### The minimum direct gap of crystals that contain potassium: locating a chosen value

Among 17 crystals that contain potassium, the aim is to find one with a minimum direct gap of 3.922 eV, within 0.300 eV, by calculating the minimum direct gap with HSE03 in VASP for one candidate after another. Prior to the calculations, r2SCAN was used to relax the crystal structures.

The following table gives the known mean atomic mass of each candidate.

```
candidate	structure	mean atomic mass (u)
KScTi2O6	Amm2	28
K2GeF6	P-3m1	29
K2SnI6	P4/mnc	106
K2SnI6	P2_1/c	106
K2TaSbO6	P4/mmm	48
K2CuSbCl6	Fm-3m	48
KScZr2O6	Amm2	36
KSnI3	cubic perovskite	108
KScSn2O6	Amm2	42
KSi2BO6	P2_12_12_1	20
K6Si2O7	P2_1/c	27
K2TaNbO6	P4mm	45
KLaHfTiO6	F-43m	50
KLaZrTiO6	I-4	41
KScHf2O6	Amm2	54
K2TiF6	P-3m1	27
KBe2BO3F2	R-3c	17
```

Among crystals that contain potassium, a higher mean atomic mass has mostly gone with a smaller minimum direct gap in earlier results, and this guides the search.

First comes K2TaNbO6, with a minimum direct gap of 3.507 eV. Next, because the value is too low, comes KLaZrTiO6, whose mean atomic mass of 41 u is lower. Its result is 3.859 eV. The crystal thus meets the target within the tolerance, and the search ended.